Zn4TeSeS2 (Pmm2): adjusting biaxial strain in the (010) plane to reach a set band gap

Task: find the biaxial strain in the (010) plane at which the band gap of Zn4TeSeS2 (Pmm2) reaches 1.080 eV, within 0.006 eV. Calculations with PBEsol in Quantum ESPRESSO 7.5 answer this. At -3, -2, -1 and 0 % a run is possible, and at no other setting.

At 0 %, the first result is 1.102 eV. Already at an end of the range, the first run gave a value that is too high. That leaves settings on one side only. Next is -2 %, which gives 1.040 eV. The last two results, joined by a straight line, point to about -0.7 %. At -1 %, the closest setting, the value is 1.081 eV. This lies within the tolerance. Done in three runs.